The question is at which pressure the band gap of ZnSnO3 (C2/m) reaches 0.753 eV, within 0.009 eV. I answered it with PBE calculations in GPAW 26.7.0. The available settings for runs are 0, 1.5, 3 and 6 GPa, and no others.

The first run, at 0 GPa, gives 0.656 eV. With the first run at the limit of the range giving a value that was too low, every remaining setting lies on one side of it. Next in line was 1.5 GPa, which gave 0.707 eV. A straight line through the last two runs reaches the target at about 2.9 GPa. The nearest available setting is 3 GPa, which gives 0.756 eV. This meets the target of 0.753 eV within the tolerance, and the search stops after three runs.